The aim is to find the biaxial strain in the (001) plane that brings the density of GaInN2 (P-4m2) to 6.665 g/cm³, within a tolerance of 0.004 g/cm³. The calculations are carried out with LDA in CP2K. No settings other than -0.5, 0, +0.5 and +1 % could be computed in this series.

The first run, at -0.5 %, gave 6.746 g/cm³.
Given that stretching a crystal usually lowers its density, a value that is too high indicates on which side the next setting should lie. Accordingly, +0.5 % was chosen and gave 6.691 g/cm³.
A straight line through the last two runs reaches the target at about +0.97 %. The nearest available setting, +1 %, gave 6.666 g/cm³.
The target is thus met within the tolerance, and the search concludes.